# The pressure at which HfNiSn (half-Heusler) reaches a given volume per atom

This part of the data set asks at which pressure the volume per atom of HfNiSn (half-Heusler) reaches 17.8 Å³, within 0.1 Å³. The answer comes from calculations with PET-OMAD-S in UPET 0.3.1. Calculations exist at 0, 4, 8 and 12 GPa. Settings in between were not run.

A first run is made at 0 GPa. It gives 18.4 Å³.
So far the value is too high. It is known that pressure lowers the volume per atom. This points to 4 GPa as the next setting, and the run there gives 17.8 Å³.
The result is within the tolerance, so the search stops here.